The band gap of Bi2Sb4Te3Se6 (single layer) depends on the biaxial strain in its plane. The setting at which it reaches 1.29 eV, within 0.02 eV, is located here by calculations with HSE06@PBE in GPAW 26.7.0. The crystal structures had previously been relaxed with PBE, and these calculations were made on the relaxed structures. The available settings are restricted to -2.4, -1.2, 0, +1.2 and +2.4 %, and no intermediate values can be computed.

At 0 %, the starting point, the result is 1.23 eV. As the result is too low and its dependence on the setting is not yet known, a second run is carried out at -2.4 %. The value obtained is 1.45 eV. A straight line through the last two runs reaches the target at about -0.7 %. The nearest available setting is -1.2 %, which gives 1.33 eV. For the neighbouring settings -1.2 % and 0 %, the results lie on either side of the target of 1.29 eV. Neither is close enough to it. A linear estimate puts the target at about -0.7 %, and the closest of the available settings is -1.2 %, which gives 1.33 eV.

The table below records each run in the sequence in which it was performed.

```
strain (%)  band gap (eV)
0                    1.23
-2.4                 1.45
-1.2                 1.33
```